Using MACE-MPA-0 in MACE, we search for the pressure at which the mean nearest-neighbour distance of HfTi3Si2Ge2 (Pm) equals 2.5344 Å within 0.0010 Å. Calculations can be run at 0, 1.5, 3, 4.5 and 6 GPa and at no other settings.

We start at 1.5 GPa and obtain 2.5265 Å.

So far the result is too low, and pressure usually brings the atoms closer together. The search therefore moves to 0 GPa, giving 2.5347 Å.

The result meets the target of 2.5344 Å within tolerance, and the search is complete.

Exactly 2.5344 Å would follow at about 0.05 GPa, interpolating between the runs.